To find the share of Nb replaced by Hf at which NbMoN2 (P-6m2) attains a volume per atom of 10.40 Å³, within 0.02 Å³, we performed a series of PBEsol calculations with VASP 6.6.1. Since runs are possible only at 0, 33.3, 66.7 and 100 %, the answer is restricted to these values.

Starting at 0 %, we obtain 10.27 Å³. With the first run at the edge of the range giving too low a value, the search could continue in one direction only, and the run at 33.3 % then gave 10.41 Å³. This is close enough to the target of 10.40 Å³ to fall within the tolerance, which ended the search.